### Selecting a crystal from crystals that contain antimony by its effective electron mass

Among 11 crystals that contain antimony, I look for one whose effective electron mass is 0.293 mₑ within 0.010 mₑ. Each candidate gets its own rSCAN calculation in VASP 6.6.1. From earlier calculations I already have the band gap for every candidate:

```
candidate	band gap (eV)
Ag6SbPS6 (R3)	1.3
Al4Bi2SbAs (P-42m)	0.7
TaFeSb (half-Heusler)	1.1
Al4SbAs2P (Pmm2)	1.0
B6Sb3AsP2 (P31m)	0.4
Al3InSbP3 (Pmm2)	1.2
Rb2NbSbO6 (Fm-3m)	2.5
Al4Sb3As (P-43m)	1.1
Li2BiSbO6 (R3)	2.2
Al2SbAs (P-4m2)	1.0
Al4SbAs3 (P-43m)	1.1
```

For crystals that contain antimony, earlier results link a larger band gap to a larger effective electron mass in most cases. I pick candidates with this in mind. My first run is for TaFeSb, and the result is 0.349 mₑ. That is too high, so I take a crystal with a smaller band gap next: Al4Bi2SbAs, whose band gap is 0.7 eV. It gives 0.055 mₑ. That is too low, so I take a crystal with a larger band gap next: Al4SbAs2P, whose band gap is 1.0 eV. It gives 0.289 mₑ. That matches the target of 0.293 mₑ within the tolerance, and I stop after three runs.